The aim here is to find the shear strain between [001] and [100] that gives BN (Fmm2) a maximum zone-centre phonon frequency without LO shift of 1268 cm⁻¹, within 2 cm⁻¹. I ran the calculations with GFN1-xTB in tblite. Runs can be done at 0, +2.25, +4.5 and +6.75 % and at no other setting.

The first run, at 0 %, gave 1255 cm⁻¹. Starting from the extreme setting gave a result below the target, so there was only one direction left to go. I moved to +2.25 %, and the result was 1268 cm⁻¹. Since this lies within the tolerance, no further runs were needed. The search took two runs in total.